The task is to find which of 11 crystals that contain cadmium has a Debye temperature of 471.7 K, to within 10.0 K. The Debye temperature is calculated for one candidate at a time with MACE-MPA-0 in MACE. The volume per atom of each candidate is known from earlier calculations and is listed below.

```
candidate	structure	volume per atom (Å³)
CdHgC2O6	R-3	12.458
Zn3CdSe2S2	Cmm2	23.380
CdCoAs	P4/nmm	16.960
CdSe	rock salt	23.667
Mg3CdO4	Pm-3m	10.954
CdCu2SiTe3Se	Cm	27.539
CaCd3C4O12	P-1	12.534
ZnGa4CdO8	F-43m	11.355
Zn3CdO4	P-4m2	13.447
Cd2Pb3SeS4	R3m	24.961
Na2CdSiO4	C222_1	14.799
```

The selection draws on earlier results for crystals that contain cadmium, in which a larger volume per atom has mostly been accompanied by a lower Debye temperature.

The first candidate is CdSe, with a Debye temperature of 229.1 K. This is below the target, so a crystal with a smaller volume per atom was chosen next: CaCd3C4O12, whose volume per atom is 12.534 Å³. It gives 371.0 K. The value falls short of the target. We therefore moved to Mg3CdO4, whose volume per atom is smaller at 10.954 Å³, and obtained 607.5 K. The straight line through the two latest results meets the target at a volume per atom of about 11.861 Å³. Among the remaining crystals ZnGa4CdO8, with 11.355 Å³, is closest, and its result is 466.3 K. The result lies within tolerance of the target of 471.7 K, so the search closes with this crystal.